Among 9 crystals with the wurtzite structure, which one has a lattice parameter a of 3.870 Å, within 0.040 Å? PET-OMAD-S calculations in UPET are run for one candidate at a time.

The mean atomic mass is known for all candidates and is given here.

\begin{tabular}{lr}
\hline
candidate & mean atomic mass (u) \\
\hline
ZnTe & 96.49 \\
CuCl & 49.50 \\
GeC & 42.32 \\
CuI & 95.22 \\
AlN & 20.49 \\
SiGe & 50.36 \\
CuBr & 71.72 \\
NbN & 53.46 \\
AlP & 28.98 \\
\hline
\end{tabular}

The choice follows a trend seen in earlier results for crystals with the wurtzite structure. There, a higher mean atomic mass mostly means a larger lattice parameter a. The first candidate is CuCl. Its lattice parameter a is 3.714 Å. This is too low. The next candidate is SiGe, whose mean atomic mass is higher, at 50.36 u. It gives 3.898 Å. That matches 3.870 Å. Search done after two runs.